Screening crystals with the Heusler structure that contain ruthenium for a target Fermi velocity

A search was undertaken among 9 crystals with the Heusler structure that contain ruthenium for a Fermi velocity of 3.34 ×10⁵ m/s, within 0.10 ×10⁵ m/s. Candidates are treated individually, with r2SCAN in VASP. Before the present calculations, PBE had been used to relax the crystal structures. The search can draw on the mean atomic mass, which is known for each candidate and listed below.

```json
[
  {"candidate": "LiGa2Ru", "mean atomic mass (u)": 61.9},
  {"candidate": "Al2CoRu", "mean atomic mass (u)": 53.5},
  {"candidate": "CoAg2Ru", "mean atomic mass (u)": 93.9},
  {"candidate": "TiNbRu2", "mean atomic mass (u)": 85.7},
  {"candidate": "LiCd2Ru", "mean atomic mass (u)": 83.2},
  {"candidate": "FeRu2Si", "mean atomic mass (u)": 71.5},
  {"candidate": "LiCrRu2", "mean atomic mass (u)": 65.3},
  {"candidate": "LiZn2Ru", "mean atomic mass (u)": 59.7},
  {"candidate": "LiIn2Ru", "mean atomic mass (u)": 84.4}
]
```

For crystals with the Heusler structure that contain ruthenium, a higher mean atomic mass has mostly been accompanied by a lower Fermi velocity in earlier results. This relation is used to direct the search.

1. The first candidate is LiIn2Ru, whose Fermi velocity comes out as 6.63 ×10⁵ m/s.
2. The result lies above the target. Accordingly, CoAg2Ru was selected, whose mean atomic mass of 93.9 u is higher. Its calculation yielded 3.16 ×10⁵ m/s.
3. The last result is too low, so a crystal with a lower mean atomic mass was taken next: TiNbRu2, with a mean atomic mass of 85.7 u. It gave 3.39 ×10⁵ m/s.

The result matches the target of 3.34 ×10⁵ m/s, so this is the crystal that was looked for.